At which pressure does the density of KBiO2 (R-3m) reach 7.03 g/cm³, within 0.07 g/cm³? This is answered here by calculations with PBE in VASP 6.6.1. For reference, the available settings are 0, 5, 10 and 15 GPa, and no others.

At 0 GPa, the first calculation yields 6.45 g/cm³. It is known that pressure raises the density. With the current value too low, the next setting to try is 5 GPa, which yields 6.88 g/cm³. The value moved toward the target but did not reach it. Going further, to 10 GPa, gives 7.24 g/cm³. Between 5 GPa and 10 GPa, two adjacent settings, the result passes the target of 7.03 g/cm³ without landing within the tolerance. The nearer one is 5 GPa, which gives 6.88 g/cm³. A linear estimate places the target at about 7.1 GPa.